The target is a lattice parameter c of 8.647 Å for ZrRe2 (P6_3/mmc), within 0.010 Å, and the setting to be found is the share of Zr replaced by Ti. All runs use r2SCAN in the unnamed plane-wave code. Calculations can be run only at the following settings: 0, 25, 50, 75 and 100 %.

At 25 %, the first calculation gives 8.586 Å.

This is too low, and one run alone does not show which way to go, so a second run is made at 75 %. It gives 8.460 Å.

Drawing a straight line through the last two results gives about 1 % for the target. The closest setting that can be run is 0 %. It gives 8.649 Å.

That is within the accepted range of the target, so the search finishes here.